## Tuning the volume per atom of ScAu (CsCl type) by share of Au replaced by Cu

For ScAu (CsCl type) I looked for the share of Au replaced by Cu that gives a volume per atom of 17.7 Å³, accepting a deviation of up to 0.1 Å³. The calculations were done with AM05 in SIESTA. My runs are limited to 0, 25, 50, 75 and 100 %.

At 0 % the result is 18.7 Å³. The first run was at the end of the setting range, and its value was too high. With only one direction left, I moved to 25 %, which gave 18.2 Å³. A linear estimate from the last two points puts the target near 50 %. I ran the closest setting, 50 %, and got 17.7 Å³. The result is within tolerance of the target, so no further runs are needed. Total: three runs.